## In search of the right biaxial strain in the (001) plane: the density of Zn2BeHgTe4 (Pm)

The aim here is to find the biaxial strain in the (001) plane at which Zn2BeHgTe4 (Pm) attains a density of 5.986 g/cm³, to within 0.020 g/cm³. The answer comes from calculations with PBEsol, run in VASP. Within this study, a crystal can be computed at 0, +1.5, +3 and +4.5 % only.

An initial run is made at 0 %, and it gives 6.329 g/cm³. It is well established that stretching a crystal usually lowers its density. As the current result was too high, the setting +1.5 % was the sensible next choice, and it returned 6.215 g/cm³. On a linear estimate from the last two runs, the target lies near +4.5 %. The nearest setting on offer is +4.5 %, with a result of 5.991 g/cm³. That is close enough to the target of 5.986 g/cm³, so the search stops after three runs.

For reference, all of the runs discussed so far are collected in the following table, in the sequence in which they were made.

| strain (%) | density (g/cm³) |
|---|---|
| 0 | 6.329 |
| 1.5 | 6.215 |
| 4.5 | 5.991 |